We want to find the pressure at which ZnCu2GeTe4 (I-4) has a lattice parameter a of 5.8439 Å, within 0.0090 Å. The runs are done with r2SCAN in VASP. Keep in mind that calculations are available only at 0, 1.5, 3, 4.5 and 6 GPa, so the answer has to be one of these settings.

At 0 GPa, the first calculation yields 6.0228 Å. So far the result is too high. Recall that pressure usually shortens the lattice parameters. Following that, we try 1.5 GPa next and obtain 5.9718 Å. Continuing in the same direction to 4.5 GPa, we find 5.8844 Å. A straight line through the last two runs reaches the target at about 5.9 GPa. The nearest available setting is 6 GPa, which gives 5.8471 Å. This is within the tolerance, so the search stops here.

Below, the runs described above are listed in the order in which they were carried out.

```
pressure (GPa)   a (Å)
0               6.0228
1.5             5.9718
4.5             5.8844
6               5.8471
```